Which of 8 crystals that contain aluminium has a Debye temperature of 291 K, to within 10 K? We calculate the Debye temperature one candidate at a time with SevenNet-l3i5 in SevenNet 0.13.0. The mean nearest-neighbour distance of each candidate is known from previous calculations and is given in the table.

```
candidate	structure	mean nearest-neighbour distance (Å)
CaAl2	cubic Laves	2.999
Al2In4As5P	Cm	2.558
Al4CN2O	I-42m	1.921
MgAl4SnO8	F-43m	1.987
Na6ZnAl2	C2/m	2.952
AlGaCo	half-Heusler	2.455
Sc2AlInO6	R3	2.000
TiTa3Al2C2	P3m1	2.334
```

Earlier work on crystals that contain aluminium shows that their Debye temperatures mostly fall as their mean nearest-neighbour distances grow, so the mean nearest-neighbour distance of a candidate is a fair guide to its Debye temperature.

We start with Al2In4As5P, which gives 259 K.

That falls short. A crystal with a smaller mean nearest-neighbour distance is next, namely AlGaCo at 2.455 Å, giving 296 K.

The search ends here, since this crystal is the one sought.